**Screening crystals with the spinel structure that contain sulfur for a target maximum atomic spin moment**

The task is to find a crystal with a maximum atomic spin moment of 2.47 μB among 9 crystals with the spinel structure that contain sulfur. A result within 0.03 μB counts. We run PBE in GPAW, one candidate at a time. We already know the mean nearest-neighbour distance of every candidate from earlier calculations. Here they are.

| candidate | mean nearest-neighbour distance (Å) |
|---|---|
| MnCr2S4 | 2.39 |
| Cr2HgS4 | 2.44 |
| LiMn2S4 | 2.35 |
| Cr2CuS4 | 2.31 |
| Cr2CdS4 | 2.44 |
| Sc2FeS4 | 2.41 |
| In2FeS4 | 2.43 |
| Mn2ZnS4 | 2.33 |
| ZnCr2S4 | 2.37 |

Among crystals with the spinel structure that contain sulfur, a larger mean nearest-neighbour distance mostly goes with a larger maximum atomic spin moment. This guides our choice.

We start with In2FeS4. The result is 3.17 μB. Too high, so the next pick has a smaller mean nearest-neighbour distance. That is ZnCr2S4, at 2.37 Å, and it comes out at 2.72 μB. From a straight line through the last two results, we expect the target near a mean nearest-neighbour distance of 2.34 Å. Among those left, Mn2ZnS4 is nearest, with 2.33 Å. There we get 2.00 μB. A linear estimate from the last two results points to a mean nearest-neighbour distance near 2.36 Å. The closest remaining candidate is LiMn2S4, with 2.35 Å. Its result is 2.48 μB. We have found the crystal we were looking for. The search is over.